**Volume per atom across crystals that contain zirconium: search for a target value**

This search looks for a crystal with a volume per atom of 15.1 Å³, within 0.3 Å³, among 9 crystals that contain zirconium. Each candidate in turn gets a PET-OMAD-S calculation in UPET.

The table below lists the known mean atomic mass for every candidate.

```
candidate  structure  mean atomic mass (u)
ZrVSi2        Pmn2_1                    50
ZrS2          Pca2_1                    52
ZrSi4GeN8        R3m                    28
ZrAs       rock salt                    83
ZrTiSiGe        Pmmm                    60
ZrCu2P2        P-3m1                    56
ZrTiCN        P4/mmm                    41
Sr2ZrTiO6       I4/m                    41
ZrHf2N2         R-3m                    95
```

The choice follows a trend in earlier results for crystals that contain zirconium: where the mean atomic mass is higher, the volume per atom is mostly larger as well.

1. The search begins with ZrAs. Its volume per atom comes out at 19.7 Å³.
2. To bring the result down toward the target, we choose a lower mean atomic mass: ZrCu2P2 with 56 u, giving 15.0 Å³.

That identifies the crystal in question, which ends the search after two runs.